## Setting the thickness of a film with (110) faces for a given electron affinity of Sc2AlN3 (I4/mmm)

The electron affinity of Sc2AlN3 (I4/mmm) is to be brought to 2.70 eV, within 0.03 eV, by choice of the thickness of a film with (110) faces. Runs at several settings are calculated with rev-vdW-DF2 in VASP. Prior to these calculations, the structures were relaxed with PBE. Runs may be carried out at 4.4, 6.6, 8.8 and 11 Å, and at no other settings.

The search is started at 8.8 Å, where 3.14 eV results. Too high a value is found, but one run does not show the direction. A second run at 11 Å gives 3.22 eV. The last step went the wrong way, so 6.6 Å, on the other side, is tried next. It gives 3.03 eV. Since the last step was in the right direction but too small, 4.4 Å is calculated next, yielding 2.69 eV. The target of 2.70 eV is reached within the tolerance. No further settings were tried.

All runs described above are listed in the table below, in the order in which they were carried out.

| thickness (Å) | electron affinity (eV) |
|---|---|
| 8.8 | 3.14 |
| 11 | 3.22 |
| 6.6 | 3.03 |
| 4.4 | 2.69 |